# Progress on finding a wanted elastic constant C44 among crystals that contain mercury

Which of 14 crystals that contain mercury has an elastic constant C44 of 10.60 GPa, within 0.50 GPa? We calculate the elastic constant C44 one candidate at a time with PET-MAD-S 1.6+D3(BJ) in UPET 0.3.1. Earlier calculations give the volume per atom for each candidate, as the table lists.

```
candidate     structure  volume per atom (Å³)
HgTe           wurtzite                34.925
CdHgI4            P-4m2                40.314
HgTe             P3_221                31.633
Zn2CdHgSe4          R3m                25.451
ZnHgS2             P3m1                22.272
HgS              P3_221                23.934
Hg2SeS            P-4m2                27.451
Hg4Te3Se            R3m                33.449
ZnHgBiI            P3m1                34.927
Zn4HgSe2S3          R3m                21.697
Cd3Hg2Te5           R3m                34.651
Zn2CdHgS4           R3m                22.158
NaHgSb         P6_3/mmc                28.594
HgS         zinc blende                25.713
```

Among crystals that contain mercury, a larger volume per atom mostly goes with a lower elastic constant C44, according to earlier results. The search uses this to pick candidates. First we calculate Hg2SeS and obtain 19.29 GPa. The last value lies above the target, so the next candidate needs a larger volume per atom. We choose ZnHgBiI (34.927 Å³), which gives 10.78 GPa. This crystal is the one the search looks for, so it ends here.